Calculations with GFN1-xTB in tblite are used to find a biaxial strain in the (010) plane for Si2GeN4 (Cc). At that setting, the density should equal 4.075 g/cm³ within 0.005 g/cm³. Calculations are available only at the following settings: -1, -0.5, 0, +0.5 and +1 %.

A first calculation at -0.5 % yields 4.059 g/cm³. The current value is too low. We recall that stretching a crystal usually lowers its density. This points to -1 % as the next setting, and the calculation gives 4.084 g/cm³. The settings -1 % and -0.5 % are neighbours, and the target of 4.075 g/cm³ lies between their results. Neither result is within the tolerance. The closest is -1 %, with 4.084 g/cm³. A straight line between the two results reaches the target at about -0.82 %.